Calculations with HSE06 in VASP 6.6.1, one candidate at a time, are used to find which of 10 crystals of four elements has a minimum direct gap of 2.495 eV, allowing 0.100 eV. All values refer to crystal structures that were relaxed beforehand with PBE.

For every candidate, the mean atomic mass is known in advance and given in the following table.

```
candidate   structure  mean atomic mass (u)
ScGa3B4O12        R32                  24.5
CdPbSeS        P6_3mc                 107.7
CsKTeCl6        F-43m                  56.9
KLaTi2O6         Amm2                  37.0
Li8SiGeO8        Amm2                  15.8
Na2LaLuS4        C2/m                  61.0
Sc4AlInN6        Cmmm                  33.8
Y3BePS4         P-43m                  48.3
AlGaInP3         Imm2                  50.7
Sr2ZrTiO6       Fm-3m                  41.0
```

In earlier calculations on crystals of four elements, a higher mean atomic mass has mostly been accompanied by a smaller minimum direct gap, which gives the search a sensible direction.

First in line is AlGaInP3, with a calculated minimum direct gap of 2.215 eV. The result falls short, which calls for a crystal with a lower mean atomic mass. The choice falls on Y3BePS4, at 48.3 u, and the calculation gives 2.501 eV. Y3BePS4 meets the target with 2.501 eV, after two runs.